## Tuning the mean nearest-neighbour distance of NbAs (I4_1md) by shear strain between [001] and [110]

For NbAs (I4_1md) we search for the shear strain between [001] and [110] that gives a mean nearest-neighbour distance of 2.5854 Å within 0.0009 Å. Each run is a HISS calculation in the unnamed plane-wave code. Calculations can be done at 0, +1.12, +2.25 and +3.38 %, and at no other setting.

Starting point: 0 %, which gives 2.5975 Å.

Because the first run already used an extreme setting and its value was too high, the search can only move in one direction. We tried +1.12 % next, which gives 2.5908 Å.

Drawing a straight line through the last two points puts the target near +2.0 %. So we go to +2.25 %, which gives 2.5852 Å.

That is within the tolerance, so the search ends here.

For reference, here are all the runs from this entry, in the order they were done.

```json
[
  {"strain (%)": 0, "mean nearest-neighbour distance (Å)": 2.5975},
  {"strain (%)": 1.12, "mean nearest-neighbour distance (Å)": 2.5908},
  {"strain (%)": 2.25, "mean nearest-neighbour distance (Å)": 2.5852}
]
```